Here the task is to find, among 12 crystals that contain indium, a crystal with a maximum zone-centre phonon frequency without LO shift of 679.61 cm⁻¹, within 20.00 cm⁻¹. The maximum zone-centre phonon frequency without LO shift is calculated in MACE 0.3.16 with MACE-MPA-0, candidate by candidate.

From earlier calculations, the bulk moduli of the candidates are as follows.

```
candidate,structure,bulk modulus (GPa)
YGa2InO6,P-3m1,162
GaInCu2Pd2,P-6m2,126
MgAlInO4,Imma,157
ScInSe3,Cm,28
Mg2AlInO5,P6_3/mmc,144
AlIn2AsN2,Imm2,100
AlInCu2O4,P2/m,139
SrInGe,Pnma,36
In3Ni2Cu,Cmmm,87
In5P3N2,R3m,77
NaIn2,I4/mmm,23
In4Co7Au,P2/m,137
```

Previous results for crystals that contain indium show bulk modulus and maximum zone-centre phonon frequency without LO shift rising mostly together, those with a higher bulk modulus having a higher maximum zone-centre phonon frequency without LO shift. This guides the selection.

For In4Co7Au, the first candidate, the calculated maximum zone-centre phonon frequency without LO shift is 235.01 cm⁻¹.

To raise the value, a crystal with a higher bulk modulus is needed. MgAlInO4, with 157 GPa, gives 637.30 cm⁻¹.

The last two results, joined by a straight line, point to a bulk modulus of about 159 GPa. The next candidate is YGa2InO6, whose bulk modulus of 162 GPa comes closest, and it gives 670.79 cm⁻¹.

The result agrees with 679.61 cm⁻¹ within the tolerance, which identifies this crystal as the one sought.